# The uniaxial stress of BP (wurtzite) as a function of strain along [11-20] under uniaxial stress

For BP (wurtzite), the strain along [11-20] under uniaxial stress is sought at which the uniaxial stress equals 4.41 GPa to within 0.80 GPa. The calculations employ MACE-MPA-0 and were run in MACE 0.3.16. It should be noted that results can be obtained only at -3, -1.5, +1.5 and +3 %.

The initial run was made at +3 % and produced 7.46 GPa. Because more stretching needs more tensile stress, a value that is too high indicates which side of the range to pursue. The run at +1.5 % was chosen on that basis and yields 3.85 GPa. This lies within the tolerance of the target, and the search is concluded after two runs. Between the runs, an interpolation places the exact value of 4.41 GPa at about +1.73 %.